### Adjustment of the electronic permittivity of SiO2 (rutile) by variation of strain along [001] under uniaxial stress

The aim is to find the strain along [001] under uniaxial stress at which the electronic permittivity of SiO2 (rutile) reaches 3.454, within 0.005. This is determined by calculations with PBE in Quantum ESPRESSO 7.5. No settings other than -3, -1.5, 0, +1.5 and +3 % are accessible in the calculations.

Starting at +3 % gave 3.537. A value that was too high was obtained with the first run, which used an extreme setting. Settings on one side only are left to be tried. 0 % was run next and yielded 3.477. A straight line through the last two runs reaches the target at about -1.1 %. The nearest available setting, -1.5 %, gave 3.452. This is within the tolerance of the target, and the search was ended after three runs.